**Substitution energy among aluminium-doped crystals**

Here the candidates are 11 aluminium-doped crystals, and the target is a substitution energy of -0.474 eV within 0.080 eV. We compute it with PBEsol in GPAW for one crystal at a time.

From earlier calculations we have the following values of change in volume per atom for the candidates.

```
candidate  crystal structure                                                                  defect  change in volume (%)
CsGeBr3                  R3m                                              Al-doped, cell of 35 atoms                  -2.2
Ge                       R-3                                              Al-doped, cell of 32 atoms                  -0.2
SiGe2                   P3m1    Al-doped, +4.5% biaxial strain in the (0001) plane, cell of 24 atoms                   0.4
YGa2                  P6/mmm                                              Al-doped, cell of 24 atoms                   0.2
SiPbC2                 P-4m2                                              Al-doped, cell of 32 atoms                  -2.4
Cu2HgSnS4              I-42m                                              Al-doped, cell of 32 atoms                  -1.9
SrZn2P2                P-3m1                                              Al-doped, cell of 30 atoms                   0.4
TaSi2                 P6_222                                              Al-doped, cell of 27 atoms                   0.7
Si3Ge                   Amm2  Al-doped, +0.75% biaxial strain in the (11-20) plane, cell of 32 atoms                  -0.1
SiGe3                     Cm                                              Al-doped, cell of 36 atoms                   0.3
K4ZnAsP                  R3m                                              Al-doped, cell of 28 atoms                   1.9
```

Previous results for aluminium-doped crystals indicate that the substitution energy is mostly higher when the change in volume per atom is larger. That helps us choose among the candidates.

The first calculation, for Al-doped SiGe3, gives 0.453 eV. That is too high, so the next candidate has a smaller change in volume per atom: Al-doped Ge, with -0.2 %. It gives 0.174 eV. A linear estimate from the last two points suggests a change in volume per atom near -1.4 %. The closest remaining candidate is Al-doped Cu2HgSnS4, at -1.9 %, which gives -1.454 eV. At this point the search has to stop. We were aiming for -0.474 eV, and the rule we followed, together with what the calculations gave, narrows the change in volume per atom to between -1.9 % and -0.2 %. No untried candidate sits in that interval. Of all three runs, the one for Al-doped Ge came nearest, at 0.174 eV.